Candidates: 10 crystals that contain gallium. Wanted: a Young's modulus of 82.7 GPa, tolerance 9.0 GPa. The Young's modulus is computed candidate by candidate with PET-OMat-S+D3(BJ) in UPET.

Known volumes per atom from earlier calculations, listed by candidate:

| candidate | volume per atom (Å³) |
|---|---|
| Ga7InTe3Se5 (P3m1) | 27.03 |
| Ga3In3Te2Se4 (Cm) | 28.78 |
| Al2Ga3InN6 (Cm) | 11.77 |
| Ga5As4P (Cm) | 22.36 |
| GaAgBr4 (C2/m) | 26.88 |
| GaInTeSe (Pm) | 29.55 |
| GaAlAs2 (R3m) | 22.86 |
| Ga2CdSiAs4 (I-42m) | 23.43 |
| Sc2GaIn2N5 (Cm) | 11.52 |
| Ga2B2Sb2AsP (Pm) | 19.71 |

Among crystals that contain gallium, a larger volume per atom mostly goes with a lower Young's modulus. This is known from earlier results. The search uses it to pick candidates.

1. The search starts with Ga7InTe3Se5, which gives 41.7 GPa.
2. Too low. So the next pick has a smaller volume per atom. Ga2CdSiAs4, with 23.43 Å³, gives 86.2 GPa.

This is the crystal that was looked for. The search ends here.